This search goes through 12 crystals that contain phosphorus to find one with a band gap of 0.8 eV within 0.1 eV. The calculations use WC in Quantum ESPRESSO, one crystal at a time. These calculations start from structures that had previously been relaxed with PBEsol. The following table lists the candidates together with their known mean atomic mass.

| candidate | structure | mean atomic mass (u) |
|---|---|---|
| Al3As2P | Cc | 44 |
| In7As2P3N2 | Cm | 77 |
| Ba2ZrHfP4 | P4mm | 84 |
| PdP2 | C2/c | 56 |
| ScBP2 | Amm2 | 29 |
| Mg2P2O7 | C2/m | 20 |
| Rb4ZnP2 | R-3m | 67 |
| Al2SbP | R3m | 52 |
| GaP | zinc blende | 50 |
| Cd3BiAs2P | P-6m2 | 104 |
| Ga3InP4 | R3m | 56 |
| In3As2P | Imm2 | 88 |

The choice of candidates is guided by earlier results for crystals that contain phosphorus, in which a higher mean atomic mass mostly came with a smaller band gap.

A first calculation, for Mg2P2O7, yields 5.5 eV. To bring the value down, we go to a higher mean atomic mass. The candidate In3As2P, at 88 u, gives 0.0 eV. A straight line through the last two results places the target at a mean atomic mass of about 78 u. The closest remaining candidate is In7As2P3N2 (77 u), which gives 0.0 eV. The result lies below the target. We therefore move to a lower mean atomic mass and calculate Rb4ZnP2 (67 u), which yields 0.8 eV. The search is complete after four runs, with this crystal as the result.